We are looking for a crystal with a band gap of 1.427 eV, give or take 0.200 eV, among 16 crystals that contain aluminium. Each candidate is calculated in turn with LAK, using VASP 6.6.1. The crystal structures had been relaxed beforehand with PBEsol. The mean atomic mass is available for all the candidates, as follows.

| candidate | mean atomic mass (u) |
|---|---|
| Al2Sb4As3N3 (P3m1) | 67.3 |
| AlCuAg (P3m1) | 66.1 |
| La2ScAlO6 (Fm-3m) | 44.6 |
| AlPtMo6 (P-4m2) | 99.7 |
| AlIn3P4 (I2_12_12_1) | 61.9 |
| Al3Ga2Sb2As3 (R3m) | 68.9 |
| Al4SbAs2P (Cm) | 51.3 |
| AlAs (zinc blende) | 51.0 |
| BaHfAl2O6 (Imm2) | 46.6 |
| Al4SbAs2P (Amm2) | 51.3 |
| SrAl2InSb (P3m1) | 75.6 |
| Al2GaF9 (P4/mmm) | 24.6 |
| Al2AsP (Pmc2_1) | 40.0 |
| AlGa2In2P5 (Cm) | 55.1 |
| YAl2GaN4 (P-42m) | 33.6 |
| Al7BN8 (P3m1) | 19.5 |

As a guide: in earlier results for crystals that contain aluminium, a higher mean atomic mass usually came with a smaller band gap. We begin with Al2Sb4As3N3. Its band gap is calculated as 0.000 eV. Too low. Moving to a lower mean atomic mass, we try Al4SbAs2P (Cm) (51.3 u), which gives 1.473 eV. This crystal is the one sought, and the search ends.